## Search among crystals of space group Cm for a crystal with a set longitudinal speed of sound

It is to be found which of 12 crystals of space group Cm reaches a longitudinal speed of sound of 7.022 km/s to within 0.100 km/s. For this, MACE-MPA-0 calculations in MACE are run on one candidate at a time. Each candidate is listed below with its mean atomic mass, which was known beforehand.

| candidate | mean atomic mass (u) |
|---|---|
| Al3In3Bi2SbAs3 | 99 |
| AlGaIn2AsP3 | 62 |
| Mg2MoSiO7 | 26 |
| Si7Ge8Sn | 56 |
| Zr2HfMoC2N2 | 64 |
| Ta3Nb2P5 | 88 |
| YAl2GaO6 | 31 |
| Sc3AlGaInN6 | 36 |
| ZnPb3Se2S2 | 114 |
| Zn2CdHgS4 | 72 |
| VW2SiGe5 | 90 |
| La4S5O | 73 |

The selection is guided by a trend seen in earlier results for crystals of space group Cm: where the mean atomic mass is higher, the longitudinal speed of sound is mostly lower. A first calculation was made for La4S5O, giving 4.313 km/s. To bring the result up, a candidate with a lower mean atomic mass is needed. The next calculation is for YAl2GaO6, with a mean atomic mass of 31 u, and gives 6.504 km/s. Since the result was too low, Mg2MoSiO7 was chosen next for its lower mean atomic mass of 26 u. A value of 6.986 km/s was obtained. Since this crystal meets the target, it is taken as the result of the search, which required three runs.